# The maximum atomic spin moment of MnNiSb (half-Heusler) as a function of pressure: locating the target

For MnNiSb (half-Heusler), we are looking for the pressure that gives a maximum atomic spin moment of 3.49 μB within 0.01 μB. Each run is a PBE calculation in GPAW. For the geometry, we relied on structures relaxed earlier with PBEsol. Only 0, 5, 10, 15 and 20 GPa are open to us as settings for the runs.

We started at 0 GPa and got 3.54 μB.
A value that is too high from the very end of the range narrows things down to one side. Our next run therefore used 10 GPa, and it returned 3.46 μB.
A straight line through the last two runs reaches the target at about 6.2 GPa. The nearest setting we can use is 5 GPa, which gives 3.50 μB.
This is close enough to the target of 3.49 μB, and we stop after three runs.

All runs from this round are collected below, oldest first.

\begin{tabular}{lr}
\hline
pressure (GPa) & max. spin moment of an atom (μB) \\
\hline
0 & 3.54 \\
10 & 3.46 \\
5 & 3.50 \\
\hline
\end{tabular}